## Identification of a crystal with a specified mean nearest-neighbour distance among crystals that contain zirconium

It is asked which of 9 crystals that contain zirconium has a mean nearest-neighbour distance of 2.84 Å, within 0.02 Å. The mean nearest-neighbour distance is calculated with PBEsol in VASP for one candidate at a time.

The mean atomic mass of each candidate is already known and is listed in the table below.

| candidate | structure | mean atomic mass (u) |
|---|---|---|
| Zr2Hf2TeSe3S4 | P1 | 86.0 |
| La2ZrZnO6 | R-3 | 53.0 |
| ZrSnS4 | Imma | 56.4 |
| ZrVO4 | P-4m2 | 34.4 |
| Ba4Zr3HfO12 | Im-3m | 59.7 |
| Zr3TiN4 | Pm-3m | 47.2 |
| Zr6As5C | C2/m | 77.8 |
| Zr5Sn3Se | P6_3/mcm | 99.0 |
| Zr2HfTi2N5 | Immm | 52.7 |

In earlier results for crystals that contain zirconium, the mean nearest-neighbour distance mostly rises with the mean atomic mass, a higher mean atomic mass going with a larger mean nearest-neighbour distance. This trend guides the selection. For the first candidate, ZrVO4, the calculation gives 1.98 Å. To raise the result, a crystal with a higher mean atomic mass is required, and Zr5Sn3Se, with 99.0 u, is selected. It gives 2.84 Å. The target of 2.84 Å is met within the tolerance, and the search among the crystals ends here.